# Looking through crystals of space group P-4m2 for a given minimum direct gap

Here we search among 10 crystals of space group P-4m2 for one with a minimum direct gap of 0.54 eV, within 0.09 eV. Each candidate is calculated in turn with PBE in ABINIT 10.8.3. The crystal structures had been relaxed with PBEsol before these calculations. The mean atomic mass needs no new calculation. The values for all candidates are these:

```
candidate  mean atomic mass (u)
NbInO4                       45
ZnHgS2                       83
CuAgCl2                      61
ScNbO4                       34
NbAlO4                       31
Zr3HfO8                      48
GaAlAs2                      62
YTaO4                        56
Zn2SeS                       60
Zn3HgS4                      66
```

Within crystals of space group P-4m2, earlier results show the mean atomic masses and minimum direct gaps mostly moving in opposite directions, with a higher mean atomic mass usually meaning a smaller minimum direct gap. This is what guides our choice.

We start with NbAlO4, which gives 2.28 eV. That is too high, so next comes a crystal with a higher mean atomic mass: YTaO4, whose mean atomic mass is 56 u. It gives 2.92 eV. With YTaO4, the result went away from the target, contrary to the rule of thumb. Clearly the mean atomic mass is not the whole story, but we continue. To bring the result down, we choose ZnHgS2, whose mean atomic mass is higher at 83 u. The calculation gives 0.59 eV. Its value matches the target of 0.54 eV within the tolerance, so this is the crystal the search was meant to find.